We look for the strain along [0001] under uniaxial stress that brings the band gap of Al2InSb3 (P3m1) to 1.51 eV (tolerance 0.01 eV), using GLLB-SC in GPAW 26.7.0. All structures were relaxed with PBEsol before these calculations. Runs are possible only at -0.5, 0, +0.5 and +1 %.

A run at 0 % opens the search with 1.47 eV. The result falls short of the target. With one run the direction is unknown, so the next run uses +1 %, which gives 1.37 eV.

A straight line through the last two results puts the target at roughly -0.40 %. At -0.5 %, the nearest setting available, the value is 1.51 eV. That is within the tolerance. The search ends after three runs.